Which of 14 silver-doped crystals has a change in volume per atom of 0.45 % within 0.10 %? Candidates are calculated one at a time with PBEsol in VASP.

Known distances to the site's neighbours of the candidates, from earlier calculations, are as follows.

| candidate | crystal structure | defect | mean distance to neighbours (Å) |
|---|---|---|---|
| Sr2Sc2As2C | P-6m2 | Ag-doped, cell of 28 atoms | 2.810 |
| LaIn5Ir | P4/mmm | Ag-doped, cell of 28 atoms | 2.838 |
| TlCu2Te2 | I4/mmm | Ag-doped, cell of 25 atoms | 2.783 |
| ZnCd3SeS3 | Pm | Ag-doped, cell of 32 atoms | 2.523 |
| ZnAlGaO4 | Imma | Ag-doped, cell of 28 atoms | 2.102 |
| Li | hcp | Ag-doped, cell of 72 atoms | 2.905 |
| ZnO | wurtzite | Ag-doped, cell of 36 atoms | 2.204 |
| Al4CuRu | I422 | Ag-doped, cell of 24 atoms | 2.629 |
| ZnGaInTe4 | I-4 | Ag-doped, cell of 35 atoms | 2.740 |
| MgZn2Te3 | P3m1 | Ag-doped, cell of 24 atoms | 2.717 |
| YZnGaO4 | R3m | Ag-doped, cell of 28 atoms | 2.200 |
| Li3NbS4 | P-43m | Ag-doped, cell of 32 atoms | 2.533 |
| CaCdAu2 | Heusler | Ag-doped, cell of 32 atoms | 3.001 |
| MgZn3O4 | P3m1 | Ag-doped, cell of 32 atoms | 2.182 |

Earlier results for silver-doped crystals show that a larger distance to the site's neighbours mostly goes with a smaller change in volume per atom. This guides the choice among silver-doped crystals. Starting with Ag-doped Li3NbS4, the calculated change in volume per atom is -0.65 %. To raise the value, a crystal with a smaller distance to the site's neighbours is taken: Ag-doped ZnO, at 2.204 Å. Its result is 1.42 %. The last value is too high. Moving to a larger distance to the site's neighbours, the next candidate is Ag-doped ZnCd3SeS3, with 2.523 Å. It gives 0.75 %. The distance to the site's neighbours window set by the results and the search rule, 2.523 Å to 2.533 Å, contains no untried candidate, so the search ends without a match. The closest result was for Ag-doped ZnCd3SeS3, which gave 0.75 %.